Finding the biaxial strain in the (001) plane that gives HgCdSe2 (P-4m2) its target volume per atom

This memo tracks a search: for HgCdSe2 (P-4m2), what biaxial strain in the (001) plane brings the volume per atom to 27.91 Å³ within 0.03 Å³? Each run uses Stillinger-Weber in LAMMPS. Keep in mind that the calculations can only be done at -1, -0.5, 0, +0.5 and +1 %.

We start at +0.5 % and get 28.05 Å³. So far the result is too high. We know that stretching a crystal usually gives it more volume, so that points to -0.5 % as the next setting. It gives 27.77 Å³. A straight line through the last two runs reaches the target at about 0.00 %. The nearest available setting is 0 %, which gives 27.91 Å³. Good enough: it is inside the tolerance band around 27.91 Å³, so no further runs are needed.